Target: a maximum zone-centre phonon frequency without LO shift of 307.22 cm⁻¹ for YCl3 (single layer), within 0.60 cm⁻¹. The setting varied is biaxial strain in its plane, and each run uses PBE in GPAW 26.7.0. No settings other than -1.5, -0.75, 0, +0.75 and +1.5 % are available for calculation.

The first run, at 0 %, gives 300.86 cm⁻¹. The result falls short of the target. To find the direction, a second run is made at -1.5 %, which gives 307.15 cm⁻¹. That meets the target of 307.22 cm⁻¹ within the tolerance, and the search stops after two runs.